This search concerns ScCu3Se3 (R-3): which pressure gives a density of 6.45 g/cm³, within 0.05 g/cm³? Each run is an r2SCAN calculation in VASP. Only the settings 0, 5, 10 and 15 GPa are available, so the search is limited to these values.

We start at 0 GPa and get 6.05 g/cm³. So far the result is too low. We know that pressure raises the density, so the next run uses 5 GPa. It gives 6.44 g/cm³. This is within the tolerance, so the search ends here.